Using GPAW with LDA, we looked for the biaxial strain in its plane at which WMoSe4 (single layer) attains an electron affinity of 4.36 eV, accepting results within 0.04 eV. Runs are available at 0, +1.5, +3 and +4.5 % and at no other settings.

A first run at 0 % returns 3.91 eV.

Because the first run was already at a limit of the range and came out too low, the remaining choices all fall on one side. +1.5 % was next in line and produced 4.06 eV.

A straight line through the last two runs reaches the target at about +4.5 %. The nearest available setting is +4.5 %, which gives 4.48 eV.

Following a straight line through the two most recent runs, we expect the target around +3.6 %. At +3 %, the nearest available setting, we obtain 4.27 eV.

Between +3 % and +4.5 %, two neighbouring settings, the result passes through 4.36 eV, yet neither run is within the tolerance. We therefore report +3 % as the closest, at 4.27 eV, and note that linear interpolation gives about +3.6 %.

The table below lists all of the runs described above, in the order in which they were carried out.

| strain (%) | electron affinity (eV) |
|---|---|
| 0 | 3.91 |
| 1.5 | 4.06 |
| 4.5 | 4.48 |
| 3 | 4.27 |